## Search for a minimum direct gap target among crystals of space group Cm

Target: minimum direct gap = 1.3 eV ± 0.1 eV. Candidates: 12 crystals of space group Cm. Method: LDA in CP2K, one candidate per run. The formation energy of each candidate is known from earlier calculations and is listed below.

```
candidate     formation energy (eV/atom)
CdSnO3                            −1.482
Al5GaSb2P4                        −0.405
Mg3Pb5Te6Se2                      −0.497
Al3GaO6                           −3.041
Al3Ga2As2P3                       −0.502
Al2GaSb2As                        −0.254
Ge2Sb4Te7Se                       −0.102
Sc2GaInS6                         −1.387
Zn5HgTe6                          −0.373
Cd4Te3S                           −0.413
AlGa2InAsP3                       −0.390
AlGa3Sb4                          −0.150
```

For crystals of space group Cm, earlier results indicate that the minimum direct gap is mostly smaller where the formation energy is higher. The search uses this as a guide. The first run, on Ge2Sb4Te7Se, yields 0.2 eV. Too low. Next: Al3Ga2As2P3, with a lower formation energy (−0.502 eV/atom). Result: 1.7 eV. A straight line through the last two results puts the target at a formation energy of about −0.395 eV/atom. Of the crystals left, AlGa2InAsP3 comes nearest, with −0.390 eV/atom, and gives 1.3 eV. This crystal is the one sought, and the search ends after three runs.